## Adjusting share of Hg replaced by Be to reach a target shear modulus for HgS (zinc blende)

Using PBEsol in VASP, I search for the share of Hg replaced by Be that gives HgS (zinc blende) a shear modulus of 32.63 GPa, with a tolerance of 3.00 GPa. The available settings are 0, 25, 50, 75 and 100 %. I cannot run the calculation at any other value.

At 75 %, the first calculation yields 39.88 GPa. This is too high. To learn which way to move, I run a second point at 25 %, which gives 22.95 GPa. From the last two runs, a linear estimate gives roughly 54 %. I use 50 %, as close as the settings allow, and get 31.33 GPa. The search is complete after three runs, as the result falls within the tolerance.